Using GPAW with PBE, candidates from 12 crystals that contain tellurium are calculated one by one until one has a volume per atom of 26.37 Å³ within 0.30 Å³. The table below lists the mean atomic mass of each candidate, which is already known.

| candidate | mean atomic mass (u) |
|---|---|
| Hg2TeSe (R-3m) | 151.9 |
| TiSnTe4 (Imma) | 112.8 |
| Nb4AlTe8 (F-43m) | 109.2 |
| KLiCu2Te2 (P-3m1) | 71.4 |
| Na6TeC (P-6m2) | 34.7 |
| ZnTeO4 (Pnma) | 42.8 |
| CuAgGeTe3 (Cm) | 104.5 |
| ZnGa2Te4 (I-4) | 102.2 |
| Cd3Te2S (Cm) | 104.1 |
| Al5AgTe8 (F-43m) | 90.3 |
| Ga2TeSe (P4/mbm) | 86.5 |
| As2Te3 (C2/m) | 106.5 |

Guiding the choice is a trend from earlier results for crystals that contain tellurium: those with a higher mean atomic mass mostly have a larger volume per atom. With TiSnTe4 as the starting point, the result is 31.93 Å³. Above target, so the search moves to a lower mean atomic mass: Ga2TeSe at 86.5 u gives 26.29 Å³. This is the crystal that was looked for. It meets 26.37 Å³, and the search needed two runs.